### Finding the biaxial strain in the (001) plane that gives Ti3VSi8 (Amm2) a target volume per atom

I look for the biaxial strain in the (001) plane that gives Ti3VSi8 (Amm2) a volume per atom of 13.69 Å³, within 0.02 Å³. Method: r2SCAN, run in VASP 6.6.1. I can only run the calculation at -2.4, -1.6, -0.8 and 0 %.

I start at 0 %. It gives 13.84 Å³. The value so far is too high. Since stretching a crystal usually gives it more volume, I moved to -1.6 %, which gave 13.55 Å³.

The last two points, joined by a straight line, put the target near -0.83 %. Closest available: -0.8 %. It gives 13.69 Å³. That is within the tolerance, so I stop here.